Our goal here: a lattice parameter a of 3.538 Å for Sc2AlP3 (P-6m2), within 0.005 Å, by choosing the right pressure. All runs are done with PBEsol in GPAW. Calculations are limited to this set: 0, 2.5, 5, 7.5 and 10 GPa.

The first setting is 7.5 GPa, which gives 3.562 Å. It helps to remember that pressure usually shortens the lattice parameters. Our value is too high, so 10 GPa is the next setting on the right side, and it gives 3.539 Å. That is close enough to 3.538 Å, and the search ends after two runs.